We searched 9 crystals that contain indium for one with a maximum zone-centre phonon frequency without LO shift of 291.37 cm⁻¹, within 5.00 cm⁻¹. Each candidate was calculated in turn with r2SCAN+rVV10 in VASP 6.6.1. The table below lists the volume per atom of each candidate from earlier calculations.

\begin{tabular}{lr}
\hline
candidate & volume per atom (Å³) \\
\hline
GaInSe2 (R3m) & 26.97 \\
InAs (wurtzite) & 28.18 \\
GaInTe2 (P-3m1) & 33.21 \\
GaInSe3 (R3m) & 25.50 \\
InS (R-3m) & 26.44 \\
GaIn3Sb4 (P-43m) & 33.15 \\
GaInTe2 (R3m) & 33.14 \\
GaInS2 (P-6m2) & 23.83 \\
GaInS2 (R3m) & 23.74 \\
\hline
\end{tabular}

For crystals that contain indium, earlier results show that the maximum zone-centre phonon frequency without LO shift is mostly lower where the volume per atom is larger. The search made use of this.

For GaInSe2, the first candidate, the maximum zone-centre phonon frequency without LO shift is 268.67 cm⁻¹.

The result falls short of the target. GaInSe3, with its smaller volume per atom of 25.50 Å³, gives 290.75 cm⁻¹.

This is the crystal that was sought.